At which pressure does the density of GaN (wurtzite) reach 6.46 g/cm³, within 0.04 g/cm³? Runs with PET-MAD-S 1.6 in UPET answer this. Only the settings 0, 4, 8 and 16 GPa are available for calculation, and no values in between can be run.

First, 0 GPa: the run gives 6.11 g/cm³. It is known that pressure raises the density. Because the current value is too low, the next run used 8 GPa and obtained 6.36 g/cm³.

Still short of the target in the right direction, the search continues at 16 GPa. It gives 6.57 g/cm³. The search ends without a match. The target of 6.46 g/cm³ lies between the results for 8 GPa and 16 GPa, which are adjacent settings, yet both miss the tolerance. Of the two, 8 GPa comes closest with 6.36 g/cm³. Linear interpolation puts the target near 11.8 GPa.